Using AM05 in SIESTA, we calculate the minimum direct gap of 15 crystals that contain silicon one by one until one reaches 0.576 eV, within 0.100 eV. Values of the mean nearest-neighbour distance for all candidates, known from earlier calculations, are given here.

| candidate | structure | mean nearest-neighbour distance (Å) |
|---|---|---|
| Si2SnO6 | C2 | 1.671 |
| Ag4SiGeS6 | P1 | 2.276 |
| Si3N4 | Fd-3m | 1.811 |
| Si5Ge7 | Cm | 2.399 |
| Si3GeO8 | P3m1 | 1.629 |
| SiC | wurtzite | 1.891 |
| SnSiO4 | Cmmm | 1.848 |
| Si2GeSnO8 | Cmm2 | 1.826 |
| Mg2SiGeO6 | R3 | 1.863 |
| SiGe3 | P-4m2 | 2.439 |
| TiSiC2 | P6_3mc | 1.936 |
| Si3PbC4 | P3m1 | 1.926 |
| SiGe2Sn3N8 | Pm | 1.887 |
| MgSiP2 | I-42d | 2.335 |
| HfSi3O8 | C2/m | 1.812 |

To choose among the candidates, we use what earlier results for crystals that contain silicon show: a larger mean nearest-neighbour distance mostly comes with a smaller minimum direct gap. First calculated is Si3N4, and the result is 3.240 eV. Because this is too high, we try MgSiP2, which has a larger mean nearest-neighbour distance (2.335 Å), and obtain 1.239 eV. That is too high, so the next candidate has a larger mean nearest-neighbour distance: SiGe3, with 2.439 Å. It gives 0.601 eV. This crystal is the one that was looked for, so the search ends here.